Which of 11 crystals of space group F222 has a density of 8.9 g/cm³, within 0.1 g/cm³? The density is calculated for one candidate at a time. The calculations use r2SCAN in VASP. Each candidate comes with a known mean atomic mass. The values are listed here.

| candidate | mean atomic mass (u) |
|---|---|
| HfTiSi2Ge2 | 71.30 |
| TiTaGe4 | 86.56 |
| Ag4SeSO8 | 47.89 |
| HfSiGe | 93.07 |
| TiVGe4 | 64.89 |
| HfTiSi4 | 56.45 |
| Zr3Hf3Si2O16 | 46.72 |
| TiNbGe4 | 71.88 |
| TiNbSi4 | 42.19 |
| VSiGe | 50.55 |
| TiSiGe | 49.53 |

Among crystals of space group F222, a higher mean atomic mass mostly goes with a higher density. Earlier results show this. We use it to pick the next candidate. Start with Ag4SeSO8. The calculation gives 5.6 g/cm³. That is too low. So the next crystal should have a higher mean atomic mass. The choice is TiTaGe4, with a mean atomic mass of 86.56 u. It gives 9.0 g/cm³. The value lies within the tolerance. The crystal we wanted has been found.